Selecting among crystals that contain cadmium by transverse speed of sound

The aim is to find, among 10 crystals that contain cadmium, a crystal whose transverse speed of sound comes to 1.971 km/s within 0.030 km/s. The transverse speed of sound of one candidate at a time is calculated with Stillinger-Weber in LAMMPS.

Each candidate's mean atomic mass was already known, and these values are collected below.

```
candidate         mean atomic mass (u)
Cd3HgS4 (P-43m)                   83.3
Cd8Te7Se (Pmm2)                  117.0
ZnCd2Te3 (Imm2)                  112.2
ZnCd3Se4 (Cm)                     89.8
Cd6TeSe5 (Cm)                     99.7
ZnCd2Hg3Te6 (Cm)                 138.1
Cd3HgTe2S2 (Cm)                  107.1
Cd3TeSeS (Cm)                     96.0
ZnCd3SeS3 (Pm)                    72.2
ZnCd2TeS2 (Imm2)                  80.3
```

The choice of candidates followed a trend seen in earlier results for crystals that contain cadmium, where a higher mean atomic mass mostly comes with a lower transverse speed of sound.

The first candidate is ZnCd2Hg3Te6, which gives 1.568 km/s. The value falls short, so Cd8Te7Se is calculated next, as its mean atomic mass of 117.0 u is lower. This gives 1.889 km/s. A linear estimate from the last two results suggests a mean atomic mass of about 111.6 u. Among the crystals not yet calculated, ZnCd2Te3 is the closest, at 112.2 u, and its result is 1.851 km/s. The result for ZnCd2Te3 moved away from the target, against the rule of thumb, which shows that the mean atomic mass is not all that matters. The search continues from here. Being below the target, this calls for a lower mean atomic mass. The next candidate is therefore Cd6TeSe5, whose mean atomic mass of 99.7 u leads to 2.224 km/s. The last two results, joined by a straight line, point to a mean atomic mass of about 108.2 u. Since Cd3HgTe2S2 comes nearest among those left, with 107.1 u, it is calculated next and gives 1.970 km/s. That result matches the target of 1.971 km/s, so this crystal is the one that was sought.